For Al2O3 (R-3c), at which strain along [1-100] under uniaxial stress does the minimum optical phonon frequency come to 296 cm⁻¹ within 1 cm⁻¹? This is settled by PBEsol calculations in VASP. For reference, the available settings are -1.5, 0, +1.5 and +3 %, and no others.

The first run, at 0 %, gives 300 cm⁻¹. The value is above the target. With only one point the direction is unknown, so we try +1.5 %, which gives 296 cm⁻¹. Inside the tolerance, so no further runs are needed. Two runs in all.